Among 15 crystals that contain zinc, a crystal with a volume per atom of 25.11 Å³, within 0.60 Å³, is sought. Each volume per atom comes from a PBE calculation in the unnamed code, done one candidate after another.

The table lists the mean atomic mass of each candidate, which is already known.

| candidate | mean atomic mass (u) |
|---|---|
| VZn2Ge (P4/mmm) | 63.58 |
| Zn3CdTe2Se2 (Cmm2) | 90.21 |
| ZnCuO2 (C2/m) | 40.23 |
| Sc3Zn2GaO8 (R-3m) | 33.10 |
| ZnCdCu2F8 (I422) | 38.07 |
| ZnSnO3 (Cm) | 46.42 |
| ZnCd4S5 (Imm2) | 67.53 |
| VZnNi (Imm2) | 58.34 |
| Zn3Cd2Se2S3 (Cm) | 67.51 |
| Mg2Zn2Si4P3N5 (P1) | 28.42 |
| Mg5ZnAl3GaO12 (Cm) | 24.07 |
| MgZn2SeS2 (P3m1) | 49.69 |
| Zn4TeS3 (P-43m) | 60.66 |
| MgZn3P2S (P4/mmm) | 44.92 |
| ZnPb2Cl6 (I4/mmm) | 76.94 |

Among crystals that contain zinc, a higher mean atomic mass has mostly gone with a larger volume per atom in earlier results. The search uses this as a guide.

The first candidate is Sc3Zn2GaO8, with a volume per atom of 11.83 Å³.

ZnCd4S5 follows, as its mean atomic mass of 67.53 u is higher and the last result was too low. The result is 24.74 Å³.

This matches the target of 25.11 Å³ within the tolerance, and after two runs the crystal sought has been found.